**Solution sheet: band gap of crystals of space group I-4**

The candidates are 10 crystals of space group I-4. The goal is a band gap of 2.7 eV, within 0.1 eV. We calculate the band gap of one candidate after another, with HSE06 in the unnamed plane-wave code.

The table below gives the volume per atom for each candidate. The values come from earlier calculations.

```
candidate   volume per atom (Å³)
SiSnPb2P4                  24.83
InAg2BS4                   20.30
CdCuAgSiS4                 20.87
InCu2BSe4                  20.80
InAu2BS4                   19.83
MgBePb2As4                 25.96
AlGaCu2S4                  18.81
AlGaCu2Se4                 22.05
Zn2GeSnAs4                 24.13
InCu2BS4                   17.70
```

The rule for crystals of space group I-4 is simple. A larger volume per atom mostly comes with a smaller band gap. So volume per atom guides the search.

First candidate: CdCuAgSiS4. Result: 2.1 eV. Below the target. The next candidate, AlGaCu2S4, has a smaller volume per atom of 18.81 Å³. It gives 2.6 eV. This crystal fits. The search stops here.